### A target maximum atomic spin moment among films with (11-20) faces that contain cobalt

Using PBEsol in VASP 6.6.1, candidates from 9 films with (11-20) faces that contain cobalt are calculated one after the other until one has a maximum atomic spin moment within 0.09 μB of 2.86 μB. Previous calculations give these densities of states near the Fermi level for the candidates.

```
candidate           crystal structure                    film  DOS within 0.2 eV of the Fermi level (states/eV per atom)
Co3Ni3Pd2Pt(11-20)                  –  8 Å, Pt at the surface                                                      1.283
CoCuSn2(11-20)                  P-3m1                   4.0 Å                                                      0.885
FeCo2(11-20)                    P-6m2                   7.3 Å                                                      0.940
Al3Co(11-20)                     R-3m                   4.2 Å                                                      0.835
Co3Si2(11-20)                   P-6m2                   7.5 Å                                                      0.947
CoCu2Ru(11-20)                   P3m1                   3.9 Å                                                      1.097
Co2Cu(11-20)                CdI2 type                   6.2 Å                                                      0.960
Co2Ni2Pt(11-20)                   R3m                   3.9 Å                                                      1.438
FeCoNi(11-20)                    P3m1                   6.2 Å                                                      1.208
```

For films with (11-20) faces that contain cobalt, past results show a higher density of states near the Fermi level usually together with a larger maximum atomic spin moment. Candidates are picked accordingly.

The search starts with Co2Cu(11-20), whose maximum atomic spin moment comes out at 1.82 μB.

The result lies below the target, so the search moves to a higher density of states near the Fermi level. FeCoNi(11-20), at 1.208 states/eV per atom, gives 2.91 μB.

This is the crystal we were looking for, so the search stops here.